**Matching a wanted density among crystals of space group Cccm**

The task: find, among 11 crystals of space group Cccm, a crystal whose density comes within 0.200 g/cm³ of 6.335 g/cm³. UPET 0.3.1 computes one candidate after the other with PET-OMat-S.

The mean atomic mass of every candidate is already known, as the table below lists.

| candidate | mean atomic mass (u) |
|---|---|
| ScGeBiTe4 | 119.57 |
| MgGa2S4 | 41.71 |
| Al4AuPt | 83.33 |
| Al4NiAu | 60.60 |
| CaGa2S4 | 43.97 |
| W | 183.84 |
| SrAl3Ga | 47.66 |
| Al4AuPd | 68.55 |
| BeS2 | 24.38 |
| CuS | 47.80 |
| Sc2GeTe4 | 96.13 |

For crystals of space group Cccm, earlier results link the two properties: where the mean atomic mass is higher, the density is mostly higher too. That pattern steers the search. The first candidate is CaGa2S4, and its density comes out at 3.222 g/cm³. To raise the value, we try Al4AuPd, with a mean atomic mass of 68.55 u, which is higher. It returns 6.687 g/cm³. A linear estimate places the target at a mean atomic mass of about 66.05 u. The candidate nearest to that is Al4NiAu, at 60.60 u, and it gives 6.371 g/cm³. With that, the search finds its crystal and ends.